Search among crystals of four elements by volume per atom

Sought is the one among 13 crystals of four elements whose volume per atom equals 26.43 Å³ within 0.70 Å³. Each candidate is calculated in turn with PET-MAD-S 1.6 using UPET 0.3.1.

Already available for all candidates is the mean atomic mass, listed here.

| candidate | structure | mean atomic mass (u) |
|---|---|---|
| ZnCdTeSe | R3m | 96 |
| Sc3AgAs2Te2 | P-4m2 | 81 |
| PdPtSiGe | P2_1/m | 101 |
| CsRbZrF6 | P-3m1 | 47 |
| Li4Zn4SbP3 | P-43m | 42 |
| Na2VBiO6 | R3 | 40 |
| MgZn3PbS5 | R3m | 59 |
| LiCu4Sb2P | P4/mmm | 67 |
| NaLiTa2O4 | P-3m1 | 57 |
| K2SnPbI6 | P4/mmm | 117 |
| GaIn2Sb2As | P3m1 | 103 |
| NaAlSeS | R3m | 40 |
| Y6ScInN8 | P2/m | 50 |

Among crystals of four elements, a higher mean atomic mass has mostly gone with a larger volume per atom in earlier results, and the search uses this as a guide. A first calculation, for Na2VBiO6, yields a volume per atom of 12.70 Å³. With the value below the target, Sc3AgAs2Te2 is tried next for its higher mean atomic mass of 81 u. The result is 28.57 Å³. A straight line through the last two results puts the target at a mean atomic mass of about 75 u. Of the candidates left, LiCu4Sb2P comes nearest (67 u), and it gives 20.59 Å³. After three runs, the search ends without a match. The results and the guiding rule place the mean atomic mass of the wanted crystal between 67 u and 81 u, but no candidate not yet tried lies in that interval. Closest result: Sc3AgAs2Te2, with 28.57 Å³.